Sought here is the share of N replaced by P that gives WN (WC type) a lattice parameter c of 3.15 Å within 0.01 Å. The values come from r2SCAN in VASP. Sampling is restricted to 0, 33.3, 66.7, 83.3 and 100 %, with nothing in between.

First run: 66.7 %, giving 3.11 Å.

That is too low, and one run does not show which way to go, so a second run follows at 83.3 %. It gives 3.15 Å. This falls within the tolerance, so the search for 3.15 Å ends with two runs.